Finding the volume per atom that gives W (bcc) the right pressure

At what volume per atom does W (bcc) arrive at a pressure of 24 GPa, give or take 2 GPa? The search below answers this with r2SCAN+rVV10 calculations in VASP. Because runs can only be performed at 14.897, 15.809, 15.846 and 16.483 Å³, the question comes down to choosing among these settings.

A first calculation at 15.846 Å³ yields 1 GPa. It is known that a smaller volume means a higher pressure. Since the value found so far is too low, the search shifts accordingly to 15.809 Å³, where the result is 2 GPa.

On a linear estimate, the target lies at about 14.995 Å³. The nearest setting that can be used is 14.897 Å³, and it gives 24 GPa. That falls inside the tolerance, which brings the search to a close.